At which share of In replaced by Ga does the lattice parameter c of AlIn2As2P (Imm2) come to 4.1057 Å, within 0.0090 Å? Calculations with PET-MAD-S 1.6, run in UPET, are used to answer this. No settings other than 0, 25, 50, 75 and 100 % are available for runs.

The first run is made at 50 %. Result: 4.0670 Å. This is too low. With one run, the direction is not yet known, so a second run is made at 25 %, giving 4.1070 Å.

This result lies within the tolerance, so no further runs are needed. Total: two runs. Interpolation between runs puts exactly 4.1057 Å at about 25.8 %.